Finding the biaxial strain in the (11-20) plane that gives ZnCdTeSe (P3m1) a chosen volume per atom

The volume per atom of ZnCdTeSe (P3m1) is to be brought to 27.824 Å³, within 0.040 Å³, by varying the biaxial strain in the (11-20) plane. Each run is a PBEsol calculation in VASP. Only the settings -1, 0, +1 and +2 % are available for runs.

A first run at +2 % yields 28.705 Å³. The result so far is too high. As stretching a crystal usually gives it more volume, the search moves to 0 %, which yields 28.107 Å³.

The last two runs give a linear estimate of about -0.9 %. At -1 %, the nearest available setting, the result is 27.828 Å³. The result is close enough to 27.824 Å³, and the search is complete after three runs.

Summary of all runs, in chronological order:

| strain (%) | volume per atom (Å³) |
|---|---|
| 2 | 28.705 |
| 0 | 28.107 |
| -1 | 27.828 |